This section looks for the biaxial strain in the (100) plane that gives ScPb2SbO6 (P4/mmm) a mean nearest-neighbour distance of 2.166 Å, allowing a tolerance of 0.001 Å. The calculations were carried out with r2SCAN in VASP. Only a fixed set of settings was available for the calculations, namely 0, +1.2, +2.4 and +3.6 %, so the answer has to be one of these.

A first run was made at +3.6 %, and the result is 2.170 Å. It is known that stretching a crystal usually moves its atoms apart. As the result up to this point was too high, this pointed towards +1.2 %, which gave 2.162 Å. A straight line through the last two runs reaches the target at about +2.4 %. The nearest available setting is +2.4 %, which gives 2.166 Å. This is within the tolerance, so the search ended here.